MnPS3 (C2/m): adjusting strain along [010] under uniaxial stress to reach a chosen band gap

This section searches for the strain along [010] under uniaxial stress that brings the band gap of MnPS3 (C2/m) to 0.972 eV, within 0.005 eV. All runs use LDA in CP2K. The crystal structures come from an earlier relaxation with rev-vdW-DF2. We can only run the calculations at -1.5, -0.75, 0, +0.75 and +1.5 %.

The search starts at +1.5 %, where the result is 1.068 eV. I start at one end of the range, and the result is too high. This leaves settings on one side only. With 0 %, the value becomes 1.021 eV.

We fit a straight line to the last two runs and find the target at roughly -1.56 %. Running at -1.5 %, the nearest available setting, gives 0.972 eV. This meets the target of 0.972 eV within the tolerance, and the search finishes after three runs.